Searching crystals of four elements for a given band gap

Out of 13 crystals of four elements, which one has a band gap of 1.812 eV, within 0.080 eV? We calculate band gap one candidate at a time with PBE in GPAW. Before any of this, the crystal structures were relaxed using LDA. Here's the mean atomic mass of each candidate, which we already know:

| candidate | structure | mean atomic mass (u) |
|---|---|---|
| SiGeSnPb | Pmm2 | 107 |
| Li2ZrMoO6 | R-3 | 30 |
| Al3SbAsP | P3m1 | 51 |
| BaNbSO2 | P4/mmm | 59 |
| Ti4TaNb2Al9 | Pmmm | 50 |
| NaAg2PS4 | P-42c | 50 |
| LaYH6O6 | P-6 | 24 |
| ScGaIn4N6 | P3m1 | 55 |
| K2TaNbS6 | P4/mmm | 54 |
| Sr2TiNbO6 | P4/mmm | 41 |
| CoNiSiGe | Pm | 55 |
| Li2TiMoO6 | R-3 | 25 |
| SiGeSn2O8 | Immm | 39 |

Earlier results for crystals of four elements show that those with a higher mean atomic mass mostly have a smaller band gap. We can use that to guide the choice.

We start with SiGeSnPb, and its band gap comes out at 0.000 eV. Too low. Next is BaNbSO2, whose mean atomic mass is lower at 59 u, and it gives 0.000 eV. Since the result is below the target, we pick Li2ZrMoO6 with its lower mean atomic mass of 30 u. That gives 2.121 eV. The linear estimate from the last two results says mean atomic mass should be about 34 u. We take SiGeSn2O8, with 39 u, the closest left, and get 1.849 eV. That matches the target of 1.812 eV within the tolerance, so this crystal is the one we wanted.